Which of 13 crystals that contain silicon comes to a band gap of 1.06 eV, within 0.20 eV, is found by calculating the candidates one after another with PW91 in ABINIT 10.8.3. These calculations start from structures that had already been relaxed, using PBE rather than the method applied here. We already know the mean atomic mass of all candidates. The table lists it.

```
candidate      structure  mean atomic mass (u)
SiC          zinc blende                    20
HfSi2               Fddd                    78
Sc2Si2O7            C2/m                    23
ZrPtSi              Pnma                   105
Si7PbC8             P3m1                    31
TiSi2               Fddd                    35
TiSiO4              Pmma                    23
Hf3Si3N8              R3                    52
Si6SnC               R3m                    37
SiC             wurtzite                    20
HfSiGeSn3N8           Pm                    53
SiCO4                 C2                    17
Ir2Si3             P-3m1                    94
```

Previous results for crystals that contain silicon point to a pattern. Those with a higher mean atomic mass tend to have a smaller band gap, and this pattern steers the search.

We start with SiCO4. Its band gap is 4.68 eV.

The result is above the target. Turning to a crystal with a higher mean atomic mass, we pick HfSi2 (78 u) and get 0.00 eV.

Since the value falls short, the search moves to HfSiGeSn3N8, whose mean atomic mass of 53 u is lower. It gives 0.96 eV.

That result lies within the tolerance, which makes this crystal the one being sought. The search ends after three runs.